It was to be determined at which biaxial strain in the (100) plane the mean nearest-neighbour distance of ZrPbSeO2 (P4mm) comes to 2.2925 Å within 0.0020 Å. Calculations were performed with VASP at the PBE level. No runs can be carried out except at -2, -1, 0, +1 and +2 %.

Initially, 0 % was used, and 2.3056 Å was obtained. A value that is too high has been obtained up to this point. Since stretching a crystal usually moves its atoms apart, the setting -1 % is selected next, and the result is 2.2975 Å. Drawing a straight line through the last two points yields about -1.6 % for the target. The next run was therefore performed at -2 %, giving 2.2896 Å. The target of 2.2925 Å is bracketed by the results for -2 % and -1 %, two neighbouring settings, yet it is not met within the tolerance by either. Of the two, -2 % comes closest, with 2.2896 Å. If a straight line is drawn between the results, the target is reached at about -1.6 %.